For ZrBeSi (P6_3/mmc), the biaxial strain in the (10-10) plane is varied until the density equals 4.898 g/cm³ within 0.010 g/cm³. Each run uses revTPSS in VASP 6.6.1. The available settings are restricted to -1.5, -0.75, 0, +0.75 and +1.5 %.

A first calculation at +1.5 % gives 4.845 g/cm³. 0 % is chosen next because the value so far is too low and stretching a crystal usually lowers its density. It gives 4.957 g/cm³. The last two runs define a straight line that meets the target at about +0.79 %. At +0.75 %, the nearest setting available, the result is 4.901 g/cm³. The value is within the tolerance. The search ends.